The target is a volume per atom of 12.5 Å³ for Si2SnCO8 (C2), with a tolerance of 0.1 Å³. The biaxial strain in the (010) plane is varied, and each setting is calculated with CHGNet 0.3.0 in the chgnet package. Only the values -1.5, 0, +1.5 and +3 % can be sampled in the calculations.

At 0 %, the first run gives 12.8 Å³.

The value is too high at this point. We moved to -1.5 %, since stretching a crystal usually gives it more volume. The new value is 12.5 Å³.

This result lies close enough to the target of 12.5 Å³. The search stops after two runs.